# Finding the biaxial strain in the (0001) plane that gives Mo2Te3Se (P3m1) a target band gap

Which biaxial strain in the (0001) plane brings the band gap of Mo2Te3Se (P3m1) to 0.59 eV within 0.01 eV? rev-vdW-DF2 runs in CP2K decide it. Runs are possible only at -0.75, 0, +0.75 and +1.5 %.

The first setting, 0 %, gives 0.56 eV.

The result is too low. To find the direction, a run at +1.5 % follows: 0.41 eV.

Wrong way. Going to the other side, at −0.75 %: 0.60 eV.

The target of 0.59 eV is met within tolerance, so the search stops here.